Notes on pressure and the target volume per atom of Ti2CN (R-3m)

The volume per atom of Ti2CN (R-3m) should come to 9.44 Å³ (tolerance 0.02 Å³). The pressure is varied, and each setting is calculated with PBEsol in the unnamed code. Runs can be done only at 0, 2.5, 5, 7.5 and 10 GPa.

Starting at 0 GPa, the calculation gives 9.59 Å³. Current value too high. As pressure lowers the volume per atom, 5 GPa is the setting to try now. It gives 9.43 Å³. Close enough to 9.44 Å³. Stopped after two runs. Interpolation between the runs puts exactly 9.44 Å³ at about 4.69 GPa.